Target: a Debye temperature of 259 K ± 8 K, among 12 crystals that contain sulfur. Each Debye temperature is calculated individually with PBE+D3(BJ) in VASP 6.6.1.

For each candidate, the volume per atom is already known from previous calculations:

| candidate | structure | volume per atom (Å³) |
|---|---|---|
| ZnHgS2 | P3m1 | 22.511 |
| Zn3SeS2 | C222 | 18.486 |
| CuAgS | Cmcm | 17.452 |
| BeCdSeS | P3m1 | 20.481 |
| AgAuS | Cmcm | 19.688 |
| SnS2 | I-42d | 26.457 |
| CdS | wurtzite | 25.167 |
| HgPb2TeS2 | P3m1 | 30.164 |
| YBiS2O | P4/nmm | 21.048 |
| Ga4Te2SeS | Cm | 26.418 |
| Ga4Te2SeS | Pm | 26.463 |
| MgS | zinc blende | 22.222 |

The choice of candidate follows a trend seen in earlier results for crystals that contain sulfur: a larger volume per atom mostly comes with a lower Debye temperature.

1. For Ga4Te2SeS (Cm), the first candidate, the calculated Debye temperature is 206 K.
2. The result is below the target. We move to a smaller volume per atom and try MgS (22.222 Å³), which gives 354 K.
3. A straight line through the last two results puts the target at a volume per atom of about 24.915 Å³. Of the remaining candidates, CdS comes nearest (25.167 Å³) and gives 208 K.
4. That is too low, so a crystal with a smaller volume per atom comes next: ZnHgS2, with a volume per atom of 22.511 Å³. It gives 219 K.

No untried candidate has a volume per atom between 22.222 Å³ and 22.511 Å³, which is where the results and the search rule place the wanted crystal. The search therefore stops after four runs. Of all results, the one for ZnHgS2 came closest, at 219 K.